Which strain along [100] under uniaxial stress brings the minimum direct gap of SbO2 (C2/c) to 3.317 eV, within 0.007 eV? Calculations with HSE06@PBE in GPAW can answer this. Before these calculations, the structures were relaxed with a different method, PBEsol. Runs are possible at -1.5, 0, +1.5 and +3 % and at no other settings.

At 0 %, the calculation gives 3.374 eV.

Because the result is too high and the trend is not yet known, I ran a second calculation at +1.5 %. The result was 3.322 eV.

That is close enough to the target of 3.317 eV, and the search concludes after two runs.